Which share of B replaced by Au gives BN (P-6m2) a maximum gap near the Fermi level of 1.85 eV, to within 0.20 eV? This is determined by calculations with r2SCAN in the unnamed code. All calculations start from structures previously relaxed with r2SCAN+rVV10. The choice of setting is restricted to 0, 3.12, 5.56 and 12.5 %.

At 3.12 %, the result is 2.59 eV. Too high. To find the direction, a second run follows at 12.5 %, giving 1.33 eV. A linear estimate from the last two runs puts the target near 8.6 %. The next run is at 5.56 %, the closest setting available, and gives 1.82 eV. This is within the tolerance, and the search ends after three runs.